Which of 11 crystals that contain germanium reaches a maximum zone-centre phonon frequency without LO shift of 260.52 cm⁻¹, within 10.00 cm⁻¹? We answer this with rVV10 in the unnamed plane-wave code, calculating one candidate at a time. The table below lists the mean atomic mass of each candidate, which is already known.

```
candidate         mean atomic mass (u)
GePbO2 (P4/nmm)                     78
GeSnTe4 (P-3m1)                    117
GePbSe3 (P3m1)                     103
Zn2SiGeSe6 (R3)                     71
GePbI2Br2 (P2/m)                   116
Ge2SeS (Pmn2_1)                     64
GeSnO2 (P4/nmm)                     56
ScGe2SbS5 (P3m1)                    52
AlGeTe3 (P-31m)                     96
V2Ge2Te5 (P-3m1)                    98
GeSb2Te4 (R-3m)                    118
```

Earlier results for crystals that contain germanium show that those with a higher mean atomic mass mostly have a lower maximum zone-centre phonon frequency without LO shift. This guides the choice among the candidates.

GePbSe3 comes first and gives a maximum zone-centre phonon frequency without LO shift of 197.05 cm⁻¹. Too low, so we choose AlGeTe3, whose mean atomic mass is lower at 96 u. Its result is 266.10 cm⁻¹. This crystal reaches the target of 260.52 cm⁻¹ within the tolerance, and the search stops.